**Density of ZrTiGe2O6 (P4/mmm) as a function of pressure**

Goal: find the pressure at which ZrTiGe2O6 (P4/mmm) has a density of 5.06 g/cm³, within 0.01 g/cm³. We use PBE calculations in GPAW. Values are available at 0, 2, 4, 6 and 8 GPa. Other settings have no entries.

At 0 GPa, the first run gives 4.89 g/cm³. The value so far is too low. Since pressure raises the density, the next run uses 4 GPa. It gives 5.01 g/cm³. A linear estimate places the target at about 5.7 GPa. So the next run is at 6 GPa, which gives 5.06 g/cm³. The target is met within the tolerance. The search ends after three runs.